### Finding the biaxial strain in the (0001) plane at which Pt2SnS6 (P-31m) reaches a given mean nearest-neighbour distance

At what biaxial strain in the (0001) plane does the mean nearest-neighbour distance of Pt2SnS6 (P-31m) reach 2.4249 Å, to within 0.0010 Å? We answer this with calculations using PBE+D3(BJ) in GPAW. Only the settings -2, -1, 0, +1 and +2 % are open to calculation, so the search proceeds over this list alone.

A first calculation at 0 % yields 2.4176 Å.

At this stage the value is too low. It is known that stretching a crystal usually moves its atoms apart, and so the setting +2 % should bring the value closer to the target. The run gives 2.4332 Å.

Drawing a straight line through the last two results, we expect the target near +0.9 %. We therefore run at +1 %, the closest setting available, and obtain 2.4252 Å.

The result lies within the tolerance, and the search for 2.4249 Å is complete after three runs.